Sought: which of 12 crystals that contain tungsten has a formation energy of -0.8020 eV/atom, within 0.0700 eV/atom. The formation energy is calculated with PBEsol in GPAW 26.7.0, one candidate at a time.

Known mean nearest-neighbour distance of the candidates, from previous calculations:

| candidate | mean nearest-neighbour distance (Å) |
|---|---|
| ZrWC2 (P3m1) | 2.0884 |
| TiWSi (P-62m) | 2.5440 |
| WMo2TeO12 (Cm) | 1.8064 |
| Ta3WS8 (Cmmm) | 2.3930 |
| Ag2Pt2WMo3 (Pmm2) | 2.7139 |
| MnFeW4B4 (P4/m) | 2.1264 |
| Na2WO4 (spinel) | 1.9572 |
| Ta3WSi2Ge2 (Pm) | 2.5973 |
| W3MoSi8 (P2/m) | 2.5936 |
| NiW2 (I4/mmm) | 2.6397 |
| WMoC (R3m) | 2.1083 |
| Hf2Ta2WC5 (Imm2) | 2.2243 |

Previous results for crystals that contain tungsten indicate that a larger mean nearest-neighbour distance mostly comes with a higher formation energy. Candidates were chosen with this in mind. First candidate: W3MoSi8. Result: -0.4795 eV/atom. To bring the result down, Ta3WS8 is calculated next, with a smaller mean nearest-neighbour distance of 2.3930 Å. It gives -0.8374 eV/atom. Ta3WS8 meets the target of -0.8020 eV/atom with -0.8374 eV/atom, after two runs.